At which biaxial strain in the (0001) plane does the volume per atom of C (R-3m) come to 8.042 Å³, within 0.030 Å³? We answer this with calculations using rev-vdW-DF2 in Quantum ESPRESSO. Runs are possible only at -3.6, -2.4, -1.2 and 0 %, and the search therefore stays within this set.

The first run, at 0 %, gives 8.716 Å³. So far the value is too high. We know that stretching a crystal usually gives it more volume. The next run therefore uses -2.4 % and returns 8.263 Å³. The last two runs define a line that meets the target at roughly -3.6 %. We take the nearest setting, -3.6 %, and get 8.040 Å³. The result meets the target of 8.042 Å³ within the tolerance, so the search stops here.